Finding the biaxial strain in the (0001) plane at which Li3P (P6_3/mmc) reaches a target density

Which biaxial strain in the (0001) plane gives Li3P (P6_3/mmc) a density of 1.51 g/cm³, allowing 0.01 g/cm³? The answer comes from calculations with PBEsol, run in SIESTA 5.4.2. Runs can only be done at -2, -1, 0, +1 and +2 %. Nothing in between is available.

The first run, at -1 %, gives 1.48 g/cm³.

The value so far is too low. Since stretching a crystal usually lowers its density, the next run moves to -2 %, which gives 1.51 g/cm³. The target of 1.51 g/cm³ is met within the tolerance, and the search finishes after two runs.